Target: a formation energy of -0.21 eV/atom, give or take 0.02 eV/atom. Candidates: 11 crystals that contain mercury. Method: PBEsol in the unnamed plane-wave code, one crystal per run. The mean atomic mass of every candidate is already known:

```
candidate,mean atomic mass (u)
HgSbSe2 (R-3m),120
Hg3P2 (Ia-3),133
MgZnHgTe3 (P3m1),112
Hg3SeS2 (Imm2),124
Cd2HgS3 (P3m1),87
ZnCd3HgSe5 (Cm),100
Li2HgSiSe4 (I-42m),70
HgSnPb2 (Cm),183
Zn7HgTe2Se6 (Amm2),87
MgCd2HgTe4 (I-4),120
NaHgP (P4/nmm),85
```

In earlier results for crystals that contain mercury, mean atomic mass and formation energy mostly rise together: a higher mean atomic mass, a higher formation energy. That tells us where to look.

1. First candidate: MgCd2HgTe4. Its formation energy comes out at -0.43 eV/atom.
2. The value falls short. A higher mean atomic mass should help, so Hg3P2, at 133 u. It gives 0.19 eV/atom.
3. A straight line through the last two results puts the target at a mean atomic mass of about 125 u. Of the candidates left, Hg3SeS2 comes nearest, at 124 u, and gives -0.20 eV/atom.

That matches the target of -0.21 eV/atom, so this crystal is the one, found after three runs.